Calculations with HSE06 in the unnamed code were used to establish at which pressure the lattice parameter c of SrCa5Li3Pt3 (Cm) comes to 7.342 Å, with a tolerance of 0.020 Å. The runs are restricted to the settings 0, 0.5, 1 and 2 GPa.

An initial calculation at 0 GPa resulted in 7.670 Å. It is known that pressure usually shortens the lattice parameters. Because the current value is too high, 0.5 GPa was chosen next, and it yielded 7.576 Å.

A straight line through the last two runs reaches the target at about 1.74 GPa. The nearest available setting, 2 GPa, gave 7.344 Å. With this result inside the tolerance, the search was concluded after three runs.